One candidate at a time, MACE-MPA-0 calculations in MACE 0.3.16 are used to find which of 12 crystals of the Cu3Au type reaches an elastic constant C11 of 272 GPa, to within 10 GPa. The table below lists the volume per atom for each candidate, as obtained in earlier calculations.

| candidate | volume per atom (Å³) |
|---|---|
| AgPt3 | 15.89 |
| VRh3 | 13.93 |
| FePd3 | 14.80 |
| Ti3Ag | 17.12 |
| PtMo3 | 15.66 |
| HfIr3 | 15.67 |
| TiAg3 | 17.90 |
| Ni3Au | 12.67 |
| Co3Pt | 12.26 |
| NiMo3 | 14.44 |
| CeZr3 | 24.44 |
| PtRu3 | 14.21 |

Earlier results for crystals of the Cu3Au type show that those with a larger volume per atom mostly have a lower elastic constant C11. This trend, which holds for crystals of the Cu3Au type, was used to guide the choice.

Starting with VRh3, an elastic constant C11 of 411 GPa is obtained.

Since the result is too high, TiAg3 follows, its volume per atom being larger at 17.90 Å³. It gives 95 GPa.

The target corresponds, by a straight line through the two latest results, to a volume per atom of about 15.68 Å³. HfIr3 is closest at 15.67 Å³. It gives 410 GPa.

A straight line through the last two results puts the target at a volume per atom of about 16.65 Å³. Of those left, Ti3Ag comes nearest (17.12 Å³) and gives 115 GPa.

By the linear estimate, the volume per atom should be about 16.35 Å³. Nearest among the remaining crystals: AgPt3, 15.89 Å³, giving 236 GPa.

Search closed without a match. From the results so far and the rule used to guide the search, the wanted crystal is expected to have a volume per atom between 15.67 Å³ and 15.89 Å³, but none of the untried candidates falls in that range. The closest result was obtained for AgPt3, at 236 GPa. Runs made: five runs.